The task is to find the biaxial strain in the (111) plane at which MgO (rock salt) has a volume per atom of 10.036 Å³, to within 0.030 Å³, using calculations with CHGNet 0.3.0 in the chgnet package. The set of possible settings is fixed: runs can be made at -1.5, 0, +1.5 and +3 %, but not at any other value.

At 0 %, where we start, the calculation gives 9.641 Å³. Since the value is too low and stretching a crystal usually gives it more volume, there is no need to test settings on the other side. The next run, at +1.5 %, produces 9.839 Å³. A straight line through the last two runs reaches the target at about +3.0 %. The nearest available setting is +3 %, and it gives 10.029 Å³. This lies within the tolerance of the target, so the search ends here.